The question is which pressure gives Si7Ge (Cm) a lattice parameter b of 3.847 Å, with a tolerance of 0.001 Å. PET-MAD-S 1.6 calculations in UPET settle it. The choice is limited to 0, 0.5, 1, 1.5 and 2 GPa, since calculations are possible at these settings and at no others.

A first run at 0.5 GPa yields 3.862 Å. It is known that pressure usually shortens the lattice parameters. Because the current value is too high, the next run used 1 GPa and obtained 3.854 Å.

Drawing a straight line through the last two results puts the target near 1.44 GPa. The run at 1.5 GPa, the nearest setting, gives 3.847 Å. Since the result is within the tolerance, the search ends.